We require a crystal, from 9 crystals that contain caesium, whose band gap is 2.861 eV (tolerance 0.200 eV). Each candidate is calculated in turn with GPAW at the HSE06@PBE level. Structural relaxation was carried out separately, with r2SCAN, prior to these calculations.

Known values of mean atomic mass for the candidates are as follows.

| candidate | mean atomic mass (u) |
|---|---|
| Cs3PdF5 (P4/mbm) | 67 |
| Cs3NaH4 (Pmmm) | 53 |
| Cs3AuGe4 (Pmmn) | 111 |
| Cs4Te3Se3 (P1) | 115 |
| CsNaBeF4 (P6_3) | 34 |
| Cs6Br4O (R-3c) | 103 |
| CsKPtC2 (P2/c) | 78 |
| CsRbPt3S4 (Fmm2) | 104 |
| CsBrO3 (R3m) | 52 |

In crystals that contain caesium, earlier calculations show the band gap tending to be smaller when the mean atomic mass is higher. Candidates are chosen with this in mind.

The first calculation, for Cs3AuGe4, yields 1.309 eV. The value falls short of the target. We therefore moved to Cs6Br4O, whose mean atomic mass is lower at 103 u, and obtained 3.307 eV. The last two results, joined by a straight line, point to a mean atomic mass of about 105 u. CsRbPt3S4, with 104 u, is the closest remaining candidate and gives 2.550 eV. Search closed after three runs. On the results to date and the rule used to guide the search, the required crystal should have a mean atomic mass between 103 u and 104 u. None of the candidates not yet tried falls within that range. The nearest result was that of CsRbPt3S4, at 2.550 eV.